# Screening crystals of space group P4/mmm for a target effective electron mass

This entry searches 13 crystals of space group P4/mmm for an effective electron mass of 0.25 mₑ within 0.02 mₑ, calculating one candidate at a time by PBE in VASP 6.6.1.

From earlier calculations, the candidates have the band gaps shown here.

| candidate | band gap (eV) |
|---|---|
| CaTiSO2 | 0.847 |
| Sr3HfTi2O9 | 1.750 |
| Rb2CaSnBr6 | 1.275 |
| CsTi2InO6 | 1.048 |
| NaZr2BiO6 | 1.848 |
| Ba3Zr2HfO9 | 3.183 |
| SrMgCl4 | 3.112 |
| CsBaI2Cl | 3.701 |
| HfTi2Pb3O9 | 1.653 |
| Cs2SnPbCl6 | 1.457 |
| SnPb3Te4 | 0.431 |
| LuYSc2O6 | 2.474 |
| KAgBr2 | 0.774 |

The choice is guided by a trend seen earlier for crystals of space group P4/mmm. Where the band gap is larger, the effective electron mass is mostly larger as well.

A first calculation, for Sr3HfTi2O9, gives an effective electron mass of 0.65 mₑ.

The value exceeds the target. Next comes SnPb3Te4, with a smaller band gap of 0.431 eV, and it gives 0.13 mₑ.

From the last two results, a straight line points to a band gap of about 0.735 eV. I take KAgBr2, whose band gap of 0.774 eV is the closest remaining, and get 0.26 mₑ.

This crystal meets the target of 0.25 mₑ, so the search ends here.